## Which of the crystals of four elements has the wanted band gap

Candidates: 11 crystals of four elements. Wanted: a band gap of 0.5 eV, tolerance 0.1 eV. The band gap is computed candidate by candidate with PBE in GPAW 26.7.0.

The formation energy of each candidate is known from earlier calculations. The table below lists them.

```
candidate    structure  formation energy (eV/atom)
Hf2MnZnO6           R3                     -2.5285
KNa2SbBr6         P4/m                     -1.1792
MgZrB2O6           R-3                     -2.7979
Cs4Sb3AsP2          Cm                     -0.4029
GaAuSeS            R3m                     -0.1679
Y2MgP2Br2          R3m                     -1.3294
K2Pb2SbP          P3m1                     -0.2886
LaAlNiSb        Pmn2_1                     -0.5205
SrTaNb2C6           Cm                      0.0982
Zn4Te2SeS         P4mm                     -0.2891
Na2Pt4Se3S3         Cm                     -0.5897
```

Earlier results for crystals of four elements show a trend. Those with a higher formation energy mostly have a smaller band gap. This guides the choice of the next candidate. Candidate 1 is SrTaNb2C6. The calculated band gap is 0.0 eV. That is too low. Next comes a crystal with a lower formation energy: Zn4Te2SeS, at -0.2891 eV/atom. It gives 0.0 eV. The result is below the target. Na2Pt4Se3S3 has a lower formation energy (-0.5897 eV/atom) and is tried next. It gives 0.9 eV. Drawing a straight line through the last two results gives a formation energy of about -0.4561 eV/atom. Cs4Sb3AsP2, at -0.4029 eV/atom, is the nearest candidate left. Its result is 0.5 eV. This is the crystal the search was for. The search ends.